### Screening crystals of the CdI2 type for a given value of bulk modulus

This section searches 11 crystals of the CdI2 type for one whose bulk modulus is 26.45 GPa, within 1.00 GPa. Each candidate is calculated in turn with PET-OMat-S+D3(BJ) in UPET.

Earlier calculations provide the volume per atom for every candidate, as listed in the table.

```
candidate  volume per atom (Å³)
ZrS2                      21.82
SnS2                      22.61
BaCl2                     36.87
MgBr2                     26.28
SiO2                       9.32
HfS2                      21.50
SiS2                      17.95
VBr2                      24.74
SiSe2                     21.45
MgCl2                     21.97
SnSe2                     25.72
```

Since earlier results for crystals of the CdI2 type show that those with a larger volume per atom mostly have a lower bulk modulus, the volume per atom of each candidate offered a guide to where its bulk modulus would lie.

The search starts with SnSe2, which gives a bulk modulus of 35.53 GPa. This is too high, so a crystal with a larger volume per atom is next: MgBr2, whose volume per atom is 26.28 Å³. It gives 25.60 GPa. The search ends here, as this crystal is the one that was looked for.